This part of the work searches over pressure for Ga3InO6 (Cm) until its density matches 6.24 g/cm³ to within 0.04 g/cm³, using MACE-MPA-0 calculations in MACE. Runs are only possible at 0, 3, 4.5 and 6 GPa.

Starting from 6 GPa, we get 6.43 g/cm³.
So far the result is too high. Since pressure raises the density, we moved to 3 GPa next, and that gave 6.25 g/cm³.
We are now within the tolerance of the target, so no further runs are needed. In total the search took two runs.